### Target work function: a search among films that contain silicon

Which of 11 films that contain silicon has a work function of 4.08 eV, within 0.04 eV? The work function is calculated for one candidate at a time, with PBE in GPAW.

The mean nearest-neighbour distance of each candidate is known from earlier calculations. The table below lists them.

| candidate | crystal structure | film | mean nearest-neighbour distance (Å) |
|---|---|---|---|
| ZnCo3Si5(11-20) | P3m1 | 5.7 Å | 2.314 |
| TiWSi2(010) | P-6m2 | 8.9 Å | 2.541 |
| SiC2(11-20) | P3m1 | 4.4 Å | 1.646 |
| VSi2(0001) | P6_422 | 10.6 Å | 2.495 |
| Si2SnO6(001) | C2/c | 7.7 Å | 1.681 |
| Ti3Pt3SiGe2(11-20) | P3m1 | 4.2 Å | 2.463 |
| TiCoSi(100) | Pnma | 6.1 Å | 2.311 |
| TaW2Si6(001) | Fmmm | 6.9 Å | 2.556 |
| HfTiSiC(010) | Pmc2_1 | 4.8 Å | 2.251 |
| LaPt2SiGe(100) | P4/nmm | 8.7 Å | 2.601 |
| TaIrSi(010) | Pnma | 5.7 Å | 2.453 |

The search relies on earlier results for films that contain silicon. In these, the work function is mostly smaller where the mean nearest-neighbour distance is larger.

ZnCo3Si5(11-20) is calculated first. It gives 4.74 eV.

The value is too high, so the search moves to a larger mean nearest-neighbour distance. TiWSi2(010) has 2.541 Å, and its result is 3.84 eV.

Drawing a straight line through the last two results gives a mean nearest-neighbour distance of about 2.480 Å. VSi2(0001), at 2.495 Å, is the nearest candidate left. Its result is 4.11 eV.

This is the crystal that was looked for. The search ends here.